We vary the biaxial strain in the (0001) plane for Li3SbS3 (R-3). The goal is a band gap of 1.83 eV, within 0.01 eV. The calculations use WC in ABINIT. These calculations start from structures relaxed with r2SCAN. The calculations can be done only at -2, -1, 0, +1 and +2 %.

The first run is at 0 %. It gives 1.95 eV. This value is too high. One run does not show which way to go. So we make a second run at +1 %. It gives 2.00 eV.

The last two runs give a linear estimate of about -2.4 %. The nearest available setting is -2 %. There we get 1.83 eV. This value is close enough to the target. No further runs are needed.

The table below lists all runs described above, in the order in which they were made.

| strain (%) | band gap (eV) |
|---|---|
| 0 | 1.95 |
| 1 | 2.00 |
| -2 | 1.83 |